Adjustment of the electronic permittivity of AlAs (zinc blende) through the biaxial strain in the (111) plane

For AlAs (zinc blende), the biaxial strain in the (111) plane is sought at which an electronic permittivity of 8.369 is obtained, with a tolerance of 0.010. All runs were carried out with r2SCAN in the unnamed plane-wave code. Runs are possible at -2, -1, 0, +1 and +2 % only, and no other settings were considered.

A first run at 0 % gives 8.211. The result falls short of the target. The direction of change cannot be inferred from one run alone, so a second run is made at -1 %. It gives 8.159.

The straight line through the two latest values crosses the target at roughly +3.0 %. Accordingly, +2 % is chosen as the nearest available setting, and 8.368 is obtained. This is within the tolerance of the target, 8.369, and the search was ended after three runs.